# A crystal with a target band gap from a set of crystals of space group R3m that contain chlorine

Which of 9 crystals of space group R3m that contain chlorine has a band gap of 4.6 eV within 0.2 eV is determined by HSE06@PBE calculations in GPAW 26.7.0, one candidate at a time. All structures had been relaxed with PBE before these calculations. For all candidates, the mean atomic mass is known beforehand:

| candidate | mean atomic mass (u) |
|---|---|
| SrCaBr2Cl2 | 60 |
| CsRbICl | 95 |
| KClO3 | 25 |
| CsRbPtBr3Cl3 | 84 |
| SrCaBr3Cl | 67 |
| CsClO3 | 43 |
| NaAuBrCl | 84 |
| RbClO3 | 34 |
| NaLiBrCl | 36 |

Among crystals of space group R3m that contain chlorine, a higher mean atomic mass has mostly gone with a smaller band gap in earlier results. The search uses this as a guide.

1. KClO3 comes first and gives 6.9 eV.
2. Since the value exceeds the target, SrCaBr2Cl2 follows, with a higher mean atomic mass (60 u) and a result of 5.7 eV.
3. The last two results, joined by a straight line, point to a mean atomic mass of about 92 u. The nearest candidate left is CsRbICl (95 u), which gives 4.7 eV.

The result is within tolerance, and the search ends with this crystal after three runs.